**Determination of the thickness of a film with (110) faces that yields a prescribed mean nearest-neighbour distance in Ni (fcc)**

Calculations with MACE-MPA-0 in MACE 0.3.16 are used to find the thickness of a film with (110) faces for which Ni (fcc) attains a mean nearest-neighbour distance of 2.368 Å, to within 0.004 Å. The settings considered here are restricted to 3.7, 7.3, 11 and 14.7 Å.

Starting at 14.7 Å, the calculation gives 2.442 Å. The first calculation used the setting at one end of the range and gave a value above the target. The search was accordingly restricted to the remaining side, where 7.3 Å yielded 2.385 Å. The previous step fell short in the right direction. The next run is therefore made at 3.7 Å, giving 2.369 Å. This lies within the tolerance, and the search was concluded after three runs.